We look among 9 crystals of space group R3m for one with a band gap of 1.6 eV, to within 0.1 eV. Each candidate is calculated separately with HSE06+D3(BJ) in VASP 6.6.1. Before these calculations, all structures had been relaxed with r2SCAN. We already have the mean atomic mass for all candidates, as listed here.

| candidate | mean atomic mass (u) |
|---|---|
| Ga3In2As4P | 76.95 |
| CdHgSeS | 106.01 |
| Al3In2As3P2 | 59.73 |
| Al2GaIn2P5 | 50.82 |
| Al7As6P | 47.81 |
| AlIn4As3P2 | 77.30 |
| Ga3In2As5 | 81.34 |
| Ga3In2P5 | 59.37 |
| InGaZnO4 | 44.85 |

For crystals of space group R3m, previous results indicate that the band gap mostly falls as the mean atomic mass rises: a higher mean atomic mass tends to mean a smaller band gap. The choice of candidate follows this trend.

Starting with CdHgSeS, we obtain 0.7 eV. Too low. We move to a crystal with a lower mean atomic mass, namely Ga3In2As5 (81.34 u), which gives 0.6 eV. The rule of thumb failed for Ga3In2As5, whose result moved away from the target. Mean atomic mass is only part of the picture, and the search goes on. Since the value is too low, the next choice is Ga3In2P5, whose mean atomic mass of 59.37 u is lower. It yields 1.7 eV. That meets the requirement, and this crystal is the one the search was after. The search took three runs.